# Finding which of the crystals of four elements reach a wanted mean nearest-neighbour distance

A mean nearest-neighbour distance of 2.39 Å, within 0.03 Å, is the target. The 13 candidates are crystals of four elements, and each is calculated individually with MACE-MPA-0 in MACE.

Each candidate's mean atomic mass is already available. The values are given below.

| candidate | structure | mean atomic mass (u) |
|---|---|---|
| CaZnCdS3 | P3m1 | 52.34 |
| SrCaTi2O6 | P4/mmm | 31.94 |
| ZnPbSeS | P3m1 | 95.90 |
| HgGeH2O4 | Pmc2_1 | 42.40 |
| NiAu2PdSi4 | Pm | 83.92 |
| TaW4Si9Ge | I4mm | 82.78 |
| ZrTaAlC | P6_3mc | 77.79 |
| CoPtRuSi6 | Cmcm | 58.18 |
| MgAl4CuO8 | F-43m | 23.13 |
| Y4GaAgHg2 | R-3m | 116.80 |
| InAs3Se2O4 | Amm2 | 56.15 |
| BaCu2SnSe4 | Ama2 | 87.38 |
| W2MoTeO12 | P1 | 48.95 |

Within crystals of four elements, earlier results show a trend. Those whose mean atomic mass is higher mostly have a mean nearest-neighbour distance that is larger. This trend guides which candidate is taken next.

The first calculation is for SrCaTi2O6. It yields a mean nearest-neighbour distance of 2.11 Å. A result that is too low calls for a higher mean atomic mass. The candidate W2MoTeO12 has 48.95 u. It yields 1.87 Å. The result for W2MoTeO12 moved away from the target, against the rule of thumb. The mean atomic mass is therefore not all that counts. Since the result is too low, NiAu2PdSi4 is chosen next for its higher mean atomic mass of 83.92 u. It yields 2.43 Å. Line through the last two results: mean atomic mass ≈ 81.42 u. Nearest candidate left is TaW4Si9Ge at 82.78 u. It gives 2.62 Å. The rule of thumb fails for TaW4Si9Ge, whose result moved away from the target. The mean atomic mass does not determine everything. Since the result is too high, CoPtRuSi6 is chosen next for its lower mean atomic mass of 58.18 u. It yields 2.39 Å. This value is within the tolerance. The search thus ends after five runs with this crystal.